# Search over pressure for a chosen volume per atom in CoNiRuSi6 (Imm2)

Question: at which pressure does the volume per atom of CoNiRuSi6 (Imm2) reach 13.446 Å³, within 0.030 Å³? Answered by calculations with MACE-MPA-0 in MACE. Runs can be set up at 0, 3, 6 and 9 GPa. Intermediate settings are not possible.

Run 1, at 0 GPa, gives 13.871 Å³. Value too high at this point. Because pressure lowers the volume per atom, the correction points toward 3 GPa. Run at 3 GPa: 13.638 Å³.

The last two runs, joined by a straight line, put the target near 5.5 GPa. At 6 GPa, the nearest setting, the result is 13.431 Å³. That meets the target 13.446 Å³ within tolerance. Search stopped after three runs.